Share of Pb replaced by Sn needed for a chosen mean nearest-neighbour distance in LaPb3 (Cu3Au type)

This entry tracks a search for the share of Pb replaced by Sn that brings the mean nearest-neighbour distance of LaPb3 (Cu3Au type) to 3.34 Å, within 0.01 Å, using PBEsol calculations in VASP. Calculations are available only at the following settings: 0, 33.3, 66.7 and 100 %.

The search begins at 66.7 %, which gives 3.38 Å. Too high so far, and one point is not enough to choose a direction. The second run, at 0 %, gives 3.45 Å. Since the value moved away from the target, the next run was made at 100 %, on the other side. The result is 3.35 Å. With 3.35 Å at 100 %, the target of 3.34 Å is met. In total the search used three runs.

The runs described in this entry are summarised below, in the order in which they were run.

```
share replaced (%)  mean nearest-neighbour distance (Å)
66.7                                               3.38
0                                                  3.45
100                                                3.35
```